## Solution: tuning the density of GaGe2SbTe5 (P3m1) through the biaxial strain in the (0001) plane

Here I determine the biaxial strain in the (0001) plane at which GaGe2SbTe5 (P3m1) reaches a density of 6.196 g/cm³, within 0.010 g/cm³, by calculation with rev-vdW-DF2 in VASP 6.6.1. Runs are only possible at -1.5, 0, +1.5 and +3 %.

I start at 0 %, which gives 6.335 g/cm³. So far the value is too high. From physics, stretching a crystal usually lowers its density. I therefore continue with +3 %, and the result is 6.198 g/cm³. This is within the tolerance, so the search ends here after two runs.